Calculations with PET-MAD-S 1.6 in UPET 0.3.1 are used to find out at which biaxial strain in the (0001) plane the mean nearest-neighbour distance of Zr6CN3 (R3) equals 2.2260 Å, to within 0.0020 Å. No run can be made at settings other than -4.5, -3, -1.5 and 0 %.

The starting point is -3 %, and the result there is 2.2384 Å. The current result is too high. Since stretching a crystal usually moves its atoms apart, the next setting is chosen on the side that corrects this, which is -4.5 %. It gives 2.2269 Å. That is close enough to the target of 2.2260 Å, and the search stops after two runs.